Task: among 11 crystals of three elements, find one with a bulk modulus of 260.8 GPa ± 9.0 GPa. Each candidate is calculated separately with PET-OMAD-S in UPET.

The mean nearest-neighbour distance of each candidate is known from earlier calculations:

```
candidate         mean nearest-neighbour distance (Å)
NiIrSi4 (P4/mmm)                                2.366
Al4GaP5 (R3m)                                   2.365
GeSn2C (Pmn2_1)                                 2.303
SnSiO4 (I4_1md)                                 1.811
V2SiC (P4/mmm)                                  2.247
VMoC2 (R-3m)                                    2.095
VW2N3 (R32)                                     2.127
ScCdGe (P6_3mc)                                 2.754
Y3CuAu2 (P-3m1)                                 2.994
Hf5Nb2N7 (C2/m)                                 2.201
In3AsP2 (Cmc2_1)                                2.560
```

The mean nearest-neighbour distance serves as a guide here, since earlier results for crystals of three elements show that a larger mean nearest-neighbour distance mostly comes with a lower bulk modulus.

The calculation for Y3CuAu2, the first candidate, yields 84.5 GPa.

Too low, so next comes a crystal with a smaller mean nearest-neighbour distance: NiIrSi4, at 2.366 Å. It gives 168.2 GPa.

The result is below the target. We move to a smaller mean nearest-neighbour distance and take VMoC2 (2.095 Å), which gives 307.0 GPa.

Linear estimate: mean nearest-neighbour distance ≈ 2.185 Å. Closest remaining candidate: Hf5Nb2N7, at 2.201 Å. Result: 255.7 GPa.

Hf5Nb2N7 reaches 255.7 GPa, close enough to 260.8 GPa, and the search ends after four runs.